The question is which of 15 crystals that contain gallium has a formation energy of −2.39 eV/atom, to within 0.10 eV/atom. The formation energy is calculated for one candidate at a time with r2SCAN in VASP.

The volume per atom of each candidate is known from earlier calculations:

\begin{tabular}{lr}
\hline
candidate & volume per atom (Å³) \\
\hline
GaIn3Sb3N (Amm2) & 27.933 \\
Al3Ga3Sb2As3P (P31m) & 24.262 \\
AlGaCu2Te4 (Pc) & 27.372 \\
GaAl3N4 (Cm) & 10.646 \\
Li3AlGa2O6 (P-31m) & 8.748 \\
ScAl3Ga2N6 (C2/m) & 9.189 \\
AlGaBi2 (Pmc2\_1) & 32.132 \\
Ga3As2P (I-4m2) & 21.876 \\
AlGaO3 (R32) & 9.095 \\
Al2Ga4PN5 (P3m1) & 12.431 \\
Al2GaBiO6 (R3) & 10.180 \\
AlGaAg2S4 (I-42m) & 21.264 \\
GaAlSb2 (Pmc2\_1) & 29.200 \\
AlGa2As3 (I-4m2) & 22.830 \\
Ga5SbP2N2 (R3m) & 18.062 \\
\hline
\end{tabular}

Previous results suggest that, for crystals that contain gallium, the formation energy is mostly higher where the volume per atom is larger. Candidates are picked with this in mind. The first candidate is GaAl3N4, and its formation energy comes out as −1.44 eV/atom. That is too high, so a crystal with a smaller volume per atom is next: Li3AlGa2O6, whose volume per atom is 8.748 Å³. It gives −2.41 eV/atom. That matches the target of −2.39 eV/atom. Search closed after two runs.